### Search of crystals that contain germanium for a specified value of band gap

From a set of 13 crystals that contain germanium, a crystal with a band gap of 1.87 eV is sought, with a tolerance of 0.07 eV. The band gap is computed for one candidate at a time using PBE+D3 in CP2K 2026.2. Values of the mean nearest-neighbour distance from earlier calculations are available for each candidate and are shown in the table below.

| candidate | mean nearest-neighbour distance (Å) |
|---|---|
| GePbCS (P3m1) | 2.31 |
| MgGe2PbN4 (Cm) | 1.95 |
| ZnGeAsP (P3m1) | 2.36 |
| In2CdGeO6 (R3) | 2.02 |
| HgGeO3 (R32) | 2.02 |
| Ge2Sn (Imm2) | 2.57 |
| GePbF8 (C2/m) | 1.91 |
| SiGe3 (P3m1) | 2.44 |
| SiGeO4 (Pmmm) | 1.83 |
| Si3Ge8C (Pm) | 2.30 |
| CsGeI3 (cubic perovskite) | 3.26 |
| GeO2 (I4_1/amd) | 1.89 |
| SiGeAs2Cl2 (C2) | 2.18 |

Among crystals that contain germanium, a larger mean nearest-neighbour distance has mostly been found together with a smaller band gap in earlier results, and the search is directed accordingly.

The search begins with HgGeO3. Its band gap is calculated to be 0.00 eV.

Being below the target, this result points to a crystal with a smaller mean nearest-neighbour distance. SiGeO4, whose mean nearest-neighbour distance is 1.83 Å, gives 2.44 eV.

A linear estimate from the two most recent results puts the target near a mean nearest-neighbour distance of 1.87 Å. The nearest remaining candidate is GeO2 (1.89 Å), which yields 1.85 eV.

This is the crystal that was sought, and the search concludes here.